## Locating the wanted mean nearest-neighbour distance among crystals of three elements

The search covers 12 crystals of three elements and looks for a mean nearest-neighbour distance of 1.52 Å within 0.03 Å. Each candidate is calculated in turn with PBEsol+D3(BJ) in SIESTA. Candidates and their known mean atomic mass:

| candidate | mean atomic mass (u) |
|---|---|
| KLaTe2 (R-3m) | 108.3 |
| GaAlAs2 (P-4m2) | 61.6 |
| Al5As4P (R3m) | 46.6 |
| GeSn3O8 (Immm) | 46.4 |
| Na4BrCl3 (Pm-3m) | 34.8 |
| ZnHgF4 (Cmmm) | 57.0 |
| ZnSnO3 (R32) | 46.4 |
| Ga2SeS (P-6m2) | 62.6 |
| ZnHgSe2 (P-4m2) | 106.0 |
| Ga2TeSe (R3m) | 86.5 |
| Hg2TeS (P6_3mc) | 140.2 |
| CdCO3 (R-3c) | 34.5 |

Among crystals of three elements, earlier results show that a higher mean atomic mass mostly goes with a larger mean nearest-neighbour distance. This guides the choice of candidates. First, Ga2SeS is calculated. Its mean nearest-neighbour distance is 2.40 Å. Since the value is too high, the next candidate is Na4BrCl3, whose mean atomic mass is lower (34.8 u). Result: 2.80 Å. For Na4BrCl3, the result moved the wrong way despite its mean atomic mass, so the rule of thumb is not exact. The search goes on. Next, with a lower mean atomic mass: CdCO3 (34.5 u), giving 1.50 Å. This crystal is the match, found after three runs.